Among 15 crystals that contain indium, we want one with a minimum direct gap of 1.384 eV, give or take 0.060 eV. The calculations use PBE+D3 in GPAW and treat one candidate per run. We did not relax the structures with the same method: that step was done with PBEsol.

For every candidate, the mean atomic mass is known beforehand and given below.

| candidate | mean atomic mass (u) |
|---|---|
| Al5In2Sb5P2 (Cm) | 74 |
| Ga2In2AsP3 (Pm) | 67 |
| Al2GaInSe6 (R3) | 71 |
| AlGa2InS6 (Cm) | 47 |
| GaInBP3 (P3m1) | 48 |
| AlGaInSb3 (Cm) | 96 |
| InAlSb2 (P3m1) | 96 |
| InAlN2 (I-42d) | 42 |
| Al2In4As3P3 (Cm) | 69 |
| AlGaIn2O6 (Cm) | 42 |
| AlGaIn2S6 (P-6m2) | 52 |
| In3AsP2 (Imm2) | 80 |
| Ga2InN3 (Cm) | 49 |
| GaInP2 (P3m1) | 62 |
| Ga2In2AsP3 (Pmm2) | 67 |

Earlier results for crystals that contain indium show that those with a higher mean atomic mass mostly have a smaller minimum direct gap. This guides which candidate to try next.

For the first candidate, GaInP2, the calculation gives 0.724 eV. Since the value is too low, we pick InAlN2, whose mean atomic mass is lower at 42 u. The calculation gives 1.418 eV. This is the crystal the search was looking for.